## Search among crystals of space group P3m1 that contain carbon for a given minimum direct gap

Sought among 8 crystals of space group P3m1 that contain carbon: a minimum direct gap of 0.94 eV, within 0.08 eV. Candidates are calculated one at a time with GFN1-xTB in tblite. Geometries come from a relaxation with PBEsol.

Candidates and their known mean atomic mass:

| candidate | mean atomic mass (u) |
|---|---|
| Si4SnC5 | 29 |
| TiSi5C6 | 22 |
| Si4GeC5 | 25 |
| HfSi3C4 | 39 |
| ZrSi4C5 | 26 |
| Si4PbC5 | 38 |
| ZrSi3C4 | 28 |
| TiSi3C4 | 23 |

For crystals of space group P3m1 that contain carbon, earlier results link a higher mean atomic mass mostly to a larger minimum direct gap. The choice of candidates follows this.

The first candidate, ZrSi4C5, gives 1.22 eV. The value is above the target, so the next candidate has a lower mean atomic mass. This is Si4GeC5 (25 u), which gives 3.24 eV. Contrary to the rule of thumb, Si4GeC5 moved the result away from the target. Something besides mean atomic mass matters here. The search goes on. Since the value is too high, we try TiSi5C6, which has a lower mean atomic mass of 22 u. Result: 0.88 eV. Close enough to 0.94 eV, so this is the crystal sought.